For Ba2LaCu3O7 (Pmmm), the pressure was sought at which the mean nearest-neighbour distance equalled 2.0792 Å to within 0.0020 Å. The runs used PET-OMAD-S in UPET. Calculations could be carried out only at 0, 2.5, 5, 7.5 and 10 GPa.

The search began at 0 GPa, which gave 2.0908 Å. The run left the value too high. As pressure usually brings the atoms closer together, the setting was moved to 2.5 GPa, and the result was 2.0800 Å. This value was accepted as within the tolerance, which ended the search.